## Setting the density of Si2Ge (Cm) by varying the pressure

We ask at which pressure the density of Si2Ge (Cm) reaches 3.13 g/cm³, within 0.01 g/cm³. We answer this with GFN1-xTB calculations in tblite. Calculations are available only at 0, 2, 4 and 6 GPa.

The initial setting is 4 GPa. It yields 3.27 g/cm³.

The result to date is too high. The next step follows from the fact that pressure raises the density. Setting 2 GPa gives 3.21 g/cm³.

A linear estimate places the target near -0.7 GPa. The closest available setting is 0 GPa. The run gives 3.13 g/cm³.

This is within the tolerance, so no further run is needed.